## Screening crystals that contain lithium for a given elastic constant C44

Aim: among 10 crystals that contain lithium, find one with an elastic constant C44 of 11.12 GPa (tolerance 0.90 GPa). Each candidate is calculated in turn with PET-OMat-S, using UPET 0.3.1. Previously calculated volume per atom per candidate:

| candidate | structure | volume per atom (Å³) |
|---|---|---|
| LiMgSb | P6_3mc | 24.633 |
| Li2MgBi | P4/mmm | 21.220 |
| Li3As | P6_3/mmc | 16.075 |
| LiMgSn | half-Heusler | 21.876 |
| LiMnBe3Au3 | R3 | 13.418 |
| Li2TaSbO6 | R3 | 10.743 |
| LiMg2 | P-3m1 | 21.740 |
| Li2MgSiGe2 | R3m | 19.163 |
| SrLi2Ga | R-3m | 24.644 |
| LiCe2ZnIn2 | P-6m2 | 23.657 |

Guide for the search: among crystals that contain lithium, the volume per atom and the elastic constant C44 have mostly moved in opposite directions in earlier results, a larger volume per atom going with a lower elastic constant C44.

1. Run 1: LiMg2, with an elastic constant C44 of 13.95 GPa.
2. Since the last result is too high, tried LiMgSn (a larger volume per atom, 21.876 Å³) and got 11.73 GPa.

This is the crystal sought (target 11.12 GPa). Search stopped after two runs.